# Screening crystals of space group P3m1 for a target maximum zone-centre phonon frequency without LO shift

Which of 9 crystals of space group P3m1 has a maximum zone-centre phonon frequency without LO shift of 250.0 cm⁻¹, to within 10.0 cm⁻¹? To answer this, candidates are calculated one after another with PBE+D3, using CP2K. Earlier calculations give the following values of the bulk modulus for the candidates.

| candidate | bulk modulus (GPa) |
|---|---|
| Al2GePbI2 | 26.55 |
| Al2SbAs | 58.95 |
| LuBiO3 | 129.37 |
| Al3SbAsP | 65.28 |
| GaIn2Sb3 | 42.57 |
| Al3As2P | 74.31 |
| HgCdSe2 | 48.69 |
| Cd2Hg2TeS3 | 49.78 |
| Ag2PbAsI | 34.24 |

Earlier results for crystals of space group P3m1 show that those with a higher bulk modulus mostly have a higher maximum zone-centre phonon frequency without LO shift, and this guides the choice of candidates.

The first candidate is Al3SbAsP, whose maximum zone-centre phonon frequency without LO shift comes out as 425.8 cm⁻¹. Because the result is too high, a candidate with a lower bulk modulus followed, namely Al2GePbI2 with 26.55 GPa. The calculated value is 256.8 cm⁻¹. Al2GePbI2 meets the target with 256.8 cm⁻¹, after two runs.